We search 10 crystals that contain bismuth for one with a density of 6.22 g/cm³, within 0.10 g/cm³. Each candidate is calculated in turn with PBEsol in VASP.

Each candidate's mean atomic mass is available in advance, as listed below.

| candidate | structure | mean atomic mass (u) |
|---|---|---|
| BiAs | CsCl type | 142.0 |
| LaBi | rock salt | 173.9 |
| BBi | CsCl type | 109.9 |
| SrBi3 | Cu3Au type | 178.6 |
| PtBi | NiAs type | 202.0 |
| Tl2BiN3 | P-6m2 | 110.0 |
| Mg9BiSb5 | P31m | 69.1 |
| LiBiSe2 | P-1 | 93.5 |
| GaBi | zinc blende | 139.4 |
| BiSe | CsCl type | 144.0 |

The choice is guided by a trend seen in earlier results for crystals that contain bismuth: a higher mean atomic mass mostly means a higher density.

The search begins with GaBi. Its calculated density is 7.29 g/cm³. Since the value is too high, we move to Tl2BiN3, which has a lower mean atomic mass (110.0 u). The result is 9.43 g/cm³. The result for Tl2BiN3 moved away from the target, against the rule of thumb. So the mean atomic mass is not all that counts. We continue the search. Since the value is too high, we move to LiBiSe2, which has a lower mean atomic mass (93.5 u). The result is 6.28 g/cm³. This is the crystal we were after, which ends the search after three runs.